Can one of 11 films with (110) faces reach an ionisation energy of 4.7 eV? A match within 0.1 eV counts. We test candidates one after another with PBEsol, run in GPAW 26.7.0. These calculations start from structures that were already relaxed with LDA.

Earlier calculations supply one number per candidate: its band gap. The table gives these numbers.

```
candidate       crystal structure                     film  band gap (eV)
In5Bi2Sb3(110)                  –  11 Å, Bi at the surface          0.470
ZrHfO4(110)                I4_1/a                    7.1 Å          3.485
SiS2(110)                   I-42d                    9.5 Å          2.320
SrO(110)                rock salt                    7.2 Å          1.952
CaF2(110)                fluorite                    9.4 Å          5.774
InSb(110)                       –  11 Å, Sb at the surface          0.543
CdTe(110)             zinc blende                   11.4 Å          1.348
InCuTe2(110)                I-42d                    4.3 Å          0.959
ZrSnS4(110)                  Imma                   10.2 Å          1.156
GaSb(110)             zinc blende                   17.1 Å          0.476
Ta2O5(110)                   Cmmm                   11.0 Å          2.382
```

For films with (110) faces, earlier results point one way. When the band gap is larger, the ionisation energy is mostly higher too. That helps decide which candidate to try.

First up is CdTe(110), with an ionisation energy of 5.2 eV. The result is above the target. We turn to a crystal with a smaller band gap: InSb(110), at 0.543 eV. Its result is 4.5 eV. A linear estimate points to a band gap near 0.773 eV. The nearest remaining candidate is InCuTe2(110), with 0.959 eV. Its result is 4.6 eV. This crystal is the one that was sought, and the search stops.